At which share of Ga replaced by In does the mean nearest-neighbour distance of GaAlN2 (P3m1) reach 1.9498 Å, within 0.0020 Å? Calculations with r2SCAN in VASP answer this. The available settings are limited to 0, 33.3, 66.7 and 100 %.

A first calculation at 33.3 % yields 1.9214 Å. Too low, but the direction is not yet known, so the next run is at 100 %. It gives 1.9505 Å. This is within the tolerance. The search ends after two runs.